## Picking a crystal from crystals of space group P-4m2 that contain carbon by its formation energy

Using PET-OMAD-S in UPET, we calculate the formation energy of 10 crystals of space group P-4m2 that contain carbon one by one until a value of 0.472 eV/atom, within 0.030 eV/atom, turns up.

The candidates and their volume per atom, as found in earlier calculations, are these:

| candidate | volume per atom (Å³) |
|---|---|
| ScZnInC2 | 15.089 |
| SnPb2C | 26.148 |
| LuAlHgC2 | 15.986 |
| GeSn2Pb4C | 30.911 |
| TiTaC2 | 13.366 |
| LuAlCdC2 | 15.711 |
| ZrTaC2 | 14.855 |
| MoSiC2 | 11.499 |
| TiSiC2 | 11.649 |
| SiGe2C | 16.272 |

Earlier results for crystals of space group P-4m2 that contain carbon point to a trend. A larger volume per atom mostly comes with a higher formation energy, so we pick candidates accordingly. Candidate one: TiTaC2. Result: −0.150 eV/atom. Because the result is too low, SnPb2C is calculated next. Its volume per atom of 26.148 Å³ is larger, and it yields 0.925 eV/atom. The value is above the target. A smaller volume per atom is therefore sought, and SiGe2C (16.272 Å³) is calculated next, giving 0.455 eV/atom. The result is close enough to 0.472 eV/atom, so we have found the crystal we were after.